For SiO2 (P6_322), we look for the share of Si replaced by Sn that gives a lattice parameter a of 5.1829 Å within 0.0300 Å. Each run is a calculation with PBEsol in VASP 6.6.1. The setup permits calculations at 0, 25, 50, 75 and 100 %, and no other values can be chosen.

We begin at 0 % and obtain 5.0779 Å.

An extreme setting was tried first. Its result falls short of the target, which leaves settings on one side only. Next: 25 %, with 5.2004 Å. This agrees with the target of 5.1829 Å within the tolerance, which concludes the search after two runs.